Which of the 8 crystals of space group P31c reaches a formation energy of -0.567 eV/atom, within 0.030 eV/atom? To answer this, PET-OMat-S calculations in UPET are run for one candidate at a time.

From earlier calculations, the mean nearest-neighbour distances of the candidates are as follows.

```
candidate,mean nearest-neighbour distance (Å)
Ge3N4,1.851
Si3N4,1.740
Mg3SiGe2N6,1.833
Si3As4,2.395
Sn3N4,2.049
Si3P4,2.251
Si3Sb4,2.632
Zn3SiGe2C3S3,2.074
```

Earlier results for crystals of space group P31c show that those with a larger mean nearest-neighbour distance mostly have a higher formation energy, and this guides the choice. Starting with Sn3N4, the calculation gives 0.255 eV/atom. This is too high, so a crystal with a smaller mean nearest-neighbour distance is next: Mg3SiGe2N6, with 1.833 Å. It gives -0.583 eV/atom. With this result, the crystal sought has been found.